Finding a crystal with a given band gap among crystals of space group C222

Here is the question. Which of these 9 crystals of space group C222 has a band gap of 3.263 eV, within 0.200 eV? We calculate the band gap one candidate at a time, with r2SCAN in VASP 6.6.1. All structures had already been relaxed with LDA. The values here were calculated on those structures. The mean atomic mass is available for all candidates. Here are the values:

| candidate | mean atomic mass (u) |
|---|---|
| SnC2O6 | 26.5 |
| HfTi3Si8 | 45.6 |
| Si2SnO6 | 30.1 |
| Ge2SnO6 | 40.0 |
| Fe3ReGe8 | 77.9 |
| Zr3HfO8 | 48.3 |
| MnFe3Ge8 | 67.0 |
| Si2GeO6 | 25.0 |
| AuPdSn8 | 125.3 |

For crystals of space group C222, a higher mean atomic mass mostly goes with a smaller band gap. That is what earlier results show. So it guides which candidate we pick.

The first candidate is Fe3ReGe8. Its band gap comes out at 0.000 eV. That is too low. So we want a crystal whose mean atomic mass is lower. We take Si2SnO6, with a mean atomic mass of 30.1 u. It gives 4.072 eV. Draw a straight line through the last two results. It puts the target at a mean atomic mass of about 39.6 u. Of the crystals left, Ge2SnO6 comes nearest, at 40.0 u. It gives 3.375 eV. That result falls inside the tolerance. The search ends here with this crystal, after three runs.